**Tuning the lattice parameter a of VIr (Cmmm) by share of V replaced by W**

At which share of V replaced by W does VIr (Cmmm) reach a lattice parameter a of 6.076 Å, within 0.050 Å? We answer this with BEEF-vdW calculations in VASP. The available settings are 0, 25, 50, 75 and 100 %, and runs are limited to these.

We start at 25 % and obtain 5.957 Å. Too low so far. To find the right direction, a second run at 75 % is made, giving 6.453 Å.

The target lies between the results at 25 % and 75 %, so the next run is at 50 %. It gives 6.209 Å. The search ends without a match. Between the neighbouring settings 25 % and 50 % the results bracket 6.076 Å, but both miss the tolerance. 25 % comes closest at 5.957 Å. Interpolating linearly, the target would be reached at about 37 %.